Using PBEsol in SIESTA 5.4.2, we search for the strain along [001] under uniaxial stress at which the minimum direct gap of BN (zinc blende) equals 8.71 eV to within 0.02 eV. Here the choice is limited: a run can be performed at 0, +1.2, +2.4 and +3.6 %, and at no other setting.

At 0 %, the first calculation gives a value of 8.82 eV.
A value that is too high at an end of the range tells us which way to go, since settings exist on one side only. The next step is +2.4 %, and this run gives 8.59 eV.
If we draw a straight line through the last two results, it meets the target at roughly +1.1 %. We therefore run at +1.2 %, the closest setting available, and obtain 8.70 eV.
That falls within the tolerance, so no further runs are needed, and the search is complete after three runs.